# Adjusting shear strain between [001] and [100] to reach a target band gap in MgH2 (rutile)

This search finds the shear strain between [001] and [100] that brings the band gap of MgH2 (rutile) to 3.28 eV, with a tolerance of 0.01 eV. All runs were done with PBEsol in Quantum ESPRESSO 7.5. Keep in mind that the calculations are available at 0, +2.25, +4.5 and +6.75 % and at no other settings.

At 0 %, the result is 3.47 eV. Starting from an extreme setting, the first result was too high. Settings on that side are exhausted by definition, so we move inward to +4.5 %. The result there is 3.37 eV. The last two runs suggest, by a straight line, a setting of about +8.6 %. At +6.75 %, the closest available, the result is 3.28 eV. That result is close enough to the target, and the search ends.